Finding the biaxial strain in the (0001) plane that sets the volume per atom of AlSb (wurtzite)

Here the biaxial strain in the (0001) plane is varied until the volume per atom of AlSb (wurtzite) lies within 0.1 Å³ of 30.5 Å³. Every run uses MS2 and the program VASP 6.6.1. The calculations can be carried out only at the following settings: 0, +0.75, +1.5 and +2.25 %.

The opening run is made at +0.75 %, and it returns 29.8 Å³.

It is known that stretching a crystal usually gives it more volume. With the present result too low, that points us towards +1.5 %, and the calculation there gives 30.1 Å³.

Drawing a straight line through the two most recent results, we expect the target near +2.50 %. We therefore run at +2.25 %, the closest setting to hand, and obtain 30.5 Å³.

The value is now close enough to 30.5 Å³, and no further runs are needed.